## Selection of a crystal by bulk modulus from crystals that contain niobium

Which of 13 crystals that contain niobium had a bulk modulus of 120.0 GPa, to within 6.0 GPa, was determined by calculating one candidate at a time with PET-MAD-S 1.6 in UPET. Values of the formation energy, taken from earlier calculations, were available for all candidates and are listed below.

```
candidate   structure  formation energy (eV/atom)
TaNbMo2As4        P-1                     -0.4590
HfTa2Nb3C6         Cm                     -0.7952
Zr2Ti2NbN5       C2/m                     -1.7912
HfTiNbN3         P3m1                     -1.6949
Hf2TaNbV8         R3m                     -0.0054
NbVC2          P4/mmm                     -0.5747
NbBi           I4_1md                      0.1832
Nb2C        CdI2 type                     -0.6144
TaNbCN           P321                     -0.8279
TaNbAsP            Pm                     -0.8914
NbMo2N3      P6_3/mmc                     -0.7272
Ta2NbCN2         Amm2                     -1.0193
Ti2NbRu4W        Pmmm                     -0.4334
```

The choice of candidates followed earlier results for crystals that contain niobium, in which a higher formation energy mostly came with a lower bulk modulus.

The first candidate was Zr2Ti2NbN5, with a bulk modulus of 232.1 GPa. A result that high called for a higher formation energy. The next candidate, NbMo2N3, with a formation energy of -0.7272 eV/atom, gave 299.0 GPa. The result for NbMo2N3 moved away from the target, against the rule of thumb, so the formation energy was not all that counted. The search went on. A result that high called for a higher formation energy. The next candidate, NbBi, with a formation energy of 0.1832 eV/atom, gave 121.2 GPa. This crystal met the tolerance, and the search stopped after three runs.